Question: which of 8 phosphorus-doped crystals reaches a change in volume per atom of 3.4 %, within 0.1 %? I answer it one calculation at a time, with PBE in VASP 6.6.1.

From previous calculations, the candidates have the following distances to the site's neighbours:

| candidate | crystal structure | defect | mean distance to neighbours (Å) |
|---|---|---|---|
| CdS | zinc blende | P-doped, cell of 32 atoms | 2.52 |
| Hf2CS | R-3m | P-doped, cell of 28 atoms | 2.65 |
| Zr3O | R-3c | P-doped, cell of 32 atoms | 2.48 |
| LaB4C2 | Amm2 | P-doped, cell of 28 atoms | 1.98 |
| SiGe7 | P3m1 | P-doped, cell of 32 atoms | 2.47 |
| CaMgAsBr | Pmm2 | P-doped, cell of 32 atoms | 2.60 |
| Ga2InN3 | P3m1 | P-doped, cell of 36 atoms | 2.28 |
| GeC | zinc blende | P-doped, cell of 32 atoms | 2.29 |

I rely on a trend seen in earlier results for phosphorus-doped crystals: a larger distance to the site's neighbours usually means a smaller change in volume per atom. I begin with P-doped Hf2CS and get a change in volume per atom of 0.1 %. Below target. The next choice is P-doped Ga2InN3, with a smaller distance to the site's neighbours of 2.28 Å, giving 3.4 %. This crystal fits, which ends the search.